At which biaxial strain in the (0001) plane does Ba2LaSbO6 (R-3) have a minimum direct gap of 6.54 eV? Tolerance 0.02 eV. Runs use PBE0@PBE in GPAW 26.7.0. Note on geometry. Relaxed earlier with PBE, a different method. We can compute at -2, -1, 0, +1 and +2 % and at no other settings.

First run at -2 %: 6.62 eV.

Too high at the first run, which sat at the edge of the settings. So we can only go one way. The next run uses -1 %. Result: 6.53 eV. The result is within the tolerance. The search is finished after two runs.